One at a time, 13 films that contain magnesium are calculated with PBE in VASP until one has a band gap of 1.634 eV, within 0.100 eV. From earlier calculations, the candidates have the following values of mean nearest-neighbour distance.

| candidate | crystal structure | film | mean nearest-neighbour distance (Å) |
|---|---|---|---|
| MgAl2(0001) | CdI2 type | 14.3 Å | 2.94 |
| Mg2Ge(111) | antifluorite | 3.7 Å | 2.73 |
| MgCd2Te3(11-20) | P3m1 | 4.7 Å | 2.77 |
| MgCdSe2(10-10) | P6_3mc | 11.2 Å | 2.56 |
| Mg4ZnPd(100) | C2/m | 5.0 Å | 2.79 |
| MgGeN2(010) | Pna2_1 | 13.3 Å | 1.90 |
| Mg3Se2S(11-20) | P3m1 | 6.2 Å | 2.47 |
| MgCdSeS(11-20) | P3m1 | 4.2 Å | 2.45 |
| Mg3ZnO4(11-20) | R-3m | 4.5 Å | 2.06 |
| Mg2ZnTe2S(11-20) | P3m1 | 4.3 Å | 2.51 |
| MgHg2(110) | I4/mmm | 13.8 Å | 2.98 |
| Mg3TeSeS(11-20) | P3m1 | 4.3 Å | 2.48 |
| CaMgC4(010) | Cm | 5.5 Å | 1.60 |

Earlier results for films that contain magnesium show that those with a larger mean nearest-neighbour distance mostly have a smaller band gap. This guides the choice here, though the rule is drawn from films that contain magnesium only.

The first candidate is Mg2ZnTe2S(11-20), with a band gap of 2.545 eV.

Too high. The next candidate should have a larger mean nearest-neighbour distance, so Mg4ZnPd(100) (2.79 Å) is tried. It gives 0.000 eV.

On a linear estimate the target needs a mean nearest-neighbour distance of about 2.61 Å. Among the remaining candidates, MgCdSe2(10-10) is closest at 2.56 Å. Its result is 1.193 eV.

The search has come to an end with no match for 1.634 eV. Judging by the results and the rule behind the search, the mean nearest-neighbour distance ought to be between 2.51 Å and 2.56 Å. None of the untried candidates sits in that band. Of those tried, MgCdSe2(10-10) was nearest, with 1.193 eV.